## Searching among crystals of two elements for a crystal with a chosen Debye temperature

This workflow searches 11 crystals of two elements for one whose Debye temperature equals 470.6 K to within 10.0 K, calculating candidates one after another with MACE-MPA-0 in MACE. The following table lists the known mean atomic mass of each candidate.

| candidate | structure | mean atomic mass (u) |
|---|---|---|
| SiO2 | P3_221 | 20 |
| CoAg | P-3m1 | 83 |
| TaPt3 | Cu3Au type | 192 |
| Ti2In | P6_3/mmc | 70 |
| In3Au2 | P-3m1 | 148 |
| Si11Sn | P3m1 | 36 |
| YSb | rock salt | 105 |
| CaIn3 | Cu3Au type | 96 |
| Si3Ge | R-3m | 39 |
| Pd2Si | antifluorite | 80 |
| NbZn3 | Cu3Au type | 72 |

Among crystals of two elements, earlier results show that those with a higher mean atomic mass mostly have a lower Debye temperature. This guides the choice of the next candidate.

1. For In3Au2, the first crystal calculated, the Debye temperature is 96.7 K.
2. This is too low, so the next candidate should have a lower mean atomic mass. The choice is SiO2, whose mean atomic mass is 20 u, and it gives 565.0 K.
3. From the last two points, a linear estimate suggests a mean atomic mass of roughly 46 u. The candidate nearest to this is Si3Ge, with 39 u, and its result is 462.0 K.

This crystal is therefore the one the search was looking for, and the search ends after three runs.